In this example, the question is which of 13 crystals that contain copper has a formation energy of -0.65 eV/atom, within 0.06 eV/atom. We calculate the formation energy for one candidate at a time, using PBE+D3(BJ) in VASP. We already know the mean atomic mass of all candidates. It is listed below.

```
candidate  structure  mean atomic mass (u)
CuSnO2          Imma                  53.6
CuSe       rock salt                  71.3
InCuP2O6          C2                  33.6
CuBr2           C2/m                  74.5
CuBiI2Br2       P2/m                 114.4
ScCuBr4         C2/m                  71.4
ZnCuSn2O4       I4mm                  53.8
Cu2ICl          P4mm                  72.4
GaCuO2      P6_3/mmc                  41.3
CuSn5O6         Pmm2                  62.8
NbCuSe2O7       Cmcm                  38.8
TiCuBi2O6       P4mm                  62.5
CuSe3         P4/mmm                  75.1
```

Earlier results for crystals that contain copper show that those with a higher mean atomic mass mostly have a higher formation energy. We can use this to guide the choice.

First on the list is ScCuBr4, which gives a formation energy of -1.37 eV/atom. This is too low, so a crystal with a higher mean atomic mass is taken next: CuBiI2Br2, with 114.4 u. It gives -0.63 eV/atom. This crystal matches the target, which ends the search after two runs.